**Searching among crystals of space group Cm for a chosen band gap**

The question here is which of 11 crystals of space group Cm has a band gap of 2.126 eV, within 0.090 eV. The band gap is calculated with vdW-DF-cx in SIESTA 5.4.2, one candidate at a time. For each candidate, the mean atomic mass is known in advance, as listed here.

```
candidate     mean atomic mass (u)
Zn3TeSeS                     72.46
GaInSbN                      80.08
CdZnS2                       60.48
BaSr2CdFe2O6                 52.72
GaInSbP                      84.32
GaInSbAs                     95.31
WSeS                         98.29
YBi2SbS6                     82.10
ScB2N3                       18.10
Sc2AlGaO6                    28.26
In6Sb3As2P                  102.92
```

The choice is guided by a trend seen in earlier results for crystals of space group Cm: a higher mean atomic mass mostly comes with a smaller band gap. For GaInSbN, the first candidate, the result is 0.000 eV. Being below the target, this points to a lower mean atomic mass, so we try Sc2AlGaO6 at 28.26 u. It yields 3.814 eV. The last two results, taken along a straight line, point to a mean atomic mass of about 51.19 u. Among those left, BaSr2CdFe2O6 with 52.72 u is nearest, and it gives 0.000 eV. A search of this kind can end without a result, and this one did. The rule that steered the search, together with the values already obtained, places the wanted mean atomic mass between 28.26 u and 52.72 u. None of the remaining candidates lies in that interval, and the closest result, 3.814 eV, belonged to Sc2AlGaO6.